### Searching among crystals of three elements for a wanted effective hole mass

Among 16 crystals of three elements, we look for one with an effective hole mass of 1.62 mₑ, to within 0.06 mₑ. Calculations use LDA (VWN) in FLEUR MaX-R8.1, one candidate per run. The geometries were taken from an earlier relaxation with PBE.

For each candidate, the band gap from earlier calculations is listed here.

| candidate | band gap (eV) |
|---|---|
| TiSiO4 (I4_1md) | 1.43 |
| AlInP2 (P-4m2) | 1.36 |
| Zn5HgS6 (P3m1) | 0.66 |
| ScTaO4 (P-4m2) | 2.48 |
| Sc2SO2 (I4/mmm) | 1.62 |
| Li6CdO4 (P4_2/nmc) | 2.67 |
| MgZnSe2 (P3m1) | 1.31 |
| Sc2SeO2 (I4/mmm) | 1.09 |
| PbBrCl (Cmmm) | 2.49 |
| LiAlO2 (R-3m) | 6.11 |
| BiHS (P4/nmm) | 0.31 |
| LiCuS (P6_3/mmc) | 0.71 |
| Zn5PbS6 (P3m1) | 0.61 |
| Sr3PbF8 (Pm-3m) | 5.01 |
| Zn5SnS6 (P3m1) | 0.41 |
| Al3As2P (I-4m2) | 1.39 |

The choice is guided by earlier results for crystals of three elements, where a larger band gap mostly went along with a larger effective hole mass.

Candidate one: MgZnSe2. Result: 0.31 mₑ. The result is below the target, which points to a crystal with a larger band gap. For Sr3PbF8, with a band gap of 5.01 eV, the value obtained is 2.54 mₑ. That result is too high, so a crystal with a smaller band gap comes next: Li6CdO4, whose band gap is 2.67 eV. It gives 1.63 mₑ. That matches the target within the tolerance. This crystal is the one we were looking for.